In this example, the question is which of 12 crystals that contain silicon has a minimum direct gap of 4.69 eV, within 0.20 eV. We calculate the minimum direct gap for one candidate at a time, using PBE in CP2K. Here is the formation energy of every candidate, taken from earlier calculations:

| candidate | structure | formation energy (eV/atom) |
|---|---|---|
| Si5Ge6Sn | C2 | 0.0659 |
| SiTeO4 | Cmmm | −1.3452 |
| HfZn2SiO6 | R3 | −2.3182 |
| Ti3Si3N8 | Pm | −1.1627 |
| Si3GeP4SeO | P1 | −0.4303 |
| Ti5SiN8 | R-3m | −1.2370 |
| ZrSiO4 | C2 | −3.0383 |
| Si5Ge2C | I-4 | 0.0870 |
| HfSiO4 | Ima2 | −2.9974 |
| ZrSi2GeO8 | Imm2 | −2.3477 |
| Si2Sn | Imm2 | 0.1457 |
| Si7SnC8 | R3m | −0.0405 |

For crystals that contain silicon, earlier results show a common pattern: when the formation energy is higher, the minimum direct gap is mostly smaller. Let's use that to pick candidates.

First on the list is Si7SnC8, which gives a minimum direct gap of 2.36 eV. This is too low, so a crystal with a lower formation energy is taken next: SiTeO4, with −1.3452 eV/atom. It gives 1.14 eV. This time the rule of thumb did not hold: SiTeO4 took us further from the target. Clearly the formation energy is not the only factor, so we go on. Because the result is too low, we choose HfSiO4, whose formation energy of −2.9974 eV/atom is lower. Its result is 4.80 eV. This is the crystal we were looking for, so the search is finished.